**Which of the crystals that contain zinc has the wanted band gap**

The target was a band gap of 1.67 eV, within 0.10 eV. The candidates were 12 crystals that contain zinc. I calculated one at a time, with PBEsol in ABINIT.

The table lists the volume per atom of every candidate. These values come from earlier calculations.

```json
[
  {"candidate": "ZnGeN2", "structure": "P2_1/c", "volume per atom (Å³)": 11.919},
  {"candidate": "Sc2ZnSe4", "structure": "spinel", "volume per atom (Å³)": 23.142},
  {"candidate": "Zn4TeSe3", "structure": "P-43m", "volume per atom (Å³)": 23.728},
  {"candidate": "Mg3ZnO4", "structure": "I4/mmm", "volume per atom (Å³)": 9.435},
  {"candidate": "ZnTe", "structure": "zinc blende", "volume per atom (Å³)": 27.966},
  {"candidate": "Zn2Cd2TeSe2S", "structure": "P3m1", "volume per atom (Å³)": 25.696},
  {"candidate": "ZnSe", "structure": "P6_222", "volume per atom (Å³)": 20.139},
  {"candidate": "ScZn2Al3O8", "structure": "R-3m", "volume per atom (Å³)": 9.980},
  {"candidate": "Zn5Te4Se", "structure": "I-4", "volume per atom (Å³)": 26.785},
  {"candidate": "ZnSe", "structure": "wurtzite", "volume per atom (Å³)": 22.385},
  {"candidate": "Zn3CdO4", "structure": "P-43m", "volume per atom (Å³)": 12.708},
  {"candidate": "Zn2Pb2TeSe2S", "structure": "P3m1", "volume per atom (Å³)": 29.453}
]
```

I chose by volume per atom. In earlier results for crystals that contain zinc, crystals with a larger volume per atom mostly have a smaller band gap. The first candidate was ZnTe. Its band gap came out at 1.25 eV. The value was too low, so the next candidate needed a smaller volume per atom. Zn2Cd2TeSe2S has 25.696 Å³. Its result was 0.00 eV. The result for Zn2Cd2TeSe2S moved away from the target, against the rule of thumb. So volume per atom isn't all that counts. I carried on with the search. Since the value is too low, the next candidate has a smaller volume per atom: Zn3CdO4 with 12.708 Å³, giving 0.29 eV. That is too low, so I picked a crystal with a smaller volume per atom: Mg3ZnO4, at 9.435 Å³. It gave 2.55 eV. The last two results, on a straight line, call for a volume per atom near 10.709 Å³. Among the remaining crystals, ScZn2Al3O8 is closest with 9.980 Å³. Its result was 3.65 eV. That didn't follow the rule. The result for ScZn2Al3O8 moved away from the target, so more than volume per atom matters here. I kept going. As the value is too high, a candidate with a larger volume per atom is selected, namely ZnGeN2, with 11.919 Å³. Its result is 1.64 eV. This one fits, so I stopped here.